## Selecting from crystals of space group P4/mmm by net spin moment per atom

Using FLEUR MaX-R8.1 with PBE, we go through 12 crystals of space group P4/mmm, one at a time, to find a net spin moment per atom of 0.48 μB within 0.06 μB. All calculations start from structures relaxed earlier with LDA.

For each candidate, the density of states near the Fermi level is known from earlier calculations and appears below.

```
candidate	DOS within 0.2 eV of the Fermi level (states/eV per atom)
FeCo2Ni	0.93
MnIr	0.92
TiMnPb2O6	0.12
Fe2CoNi	1.13
FePd	0.58
MnAl2Ni	0.42
In2CoNi	0.54
Mn6ZnGeC2	0.72
MnFe3	0.99
Fe2Ni4SiGe	1.08
MnFeNi6	0.73
Fe2Pd4SiGe	0.93
```

Among crystals of space group P4/mmm, a higher density of states near the Fermi level has mostly gone with a larger net spin moment per atom in earlier results, which helps us decide what to try.

1. We start with TiMnPb2O6, whose net spin moment per atom comes out as 0.30 μB.
2. The value falls short, so we look for a higher density of states near the Fermi level. MnAl2Ni has 0.42 states/eV per atom and gives 0.50 μB.

That matches the target of 0.48 μB, so this is the crystal we were looking for, found after two runs.